Calculations with HSE06@PBE, run in GPAW, are used to find the biaxial strain in the (0001) plane that gives YAlO3 (R-3c) a band gap of 6.686 eV within 0.020 eV. The crystal structures had been relaxed beforehand with a different method, PBEsol. The runs are restricted to the settings 0, +0.75, +1.5 and +2.25 %. Intermediate values cannot be computed.

At 0 %, the first calculation yields 7.031 eV. Since the first run was made at an extreme setting and returned a value that was too high, the search can continue in one direction only. The next run used +1.5 % and gave 6.854 eV.

Drawing a straight line through the last two results places the target at about +2.92 %. The run is made at +2.25 %, the nearest setting, and gives 6.689 eV. This is within the tolerance, and the search ends here.